Among 13 crystals that contain scandium, a formation energy of −2.50 eV/atom, within 0.10 eV/atom, is sought. Each candidate is calculated in turn with PBEsol in GPAW 26.7.0.

The volume per atom of each candidate, known from earlier calculations, is listed below.

```
candidate          volume per atom (Å³)
ScGa2Ru (Heusler)                  15.1
Sc2Cu2SeS3 (C2)                    21.1
ScTaGa2 (Pmmm)                     16.9
LuScTi2O7 (C2/m)                   13.5
ScAl2GaO6 (P-3m1)                  10.0
ScN (P6_3/mmc)                     13.1
Sc4InN5 (I4/m)                     11.4
ScTaSiGe (Pmc2_1)                  16.5
YScTa2O8 (P2)                      12.0
ScAlAs2 (P-4m2)                    25.3
ScAlIn2O6 (R3)                     11.3
Sc3SnC (Pm-3m)                     18.0
Sc2BeP2Te (P-6m2)                  23.4
```

Earlier results for crystals that contain scandium show that a larger volume per atom mostly goes with a higher formation energy. This guides the choice of candidates.

Starting with ScTaSiGe gives a formation energy of −0.61 eV/atom. Too high. Next is a crystal with a smaller volume per atom: ScAl2GaO6, at 10.0 Å³. It gives −2.88 eV/atom. The last two results, joined by a straight line, suggest a volume per atom of about 11.1 Å³. The nearest candidate still available is ScAlIn2O6 at 11.3 Å³. It gives −2.43 eV/atom. This is within the tolerance, and the search stops at this crystal after three runs.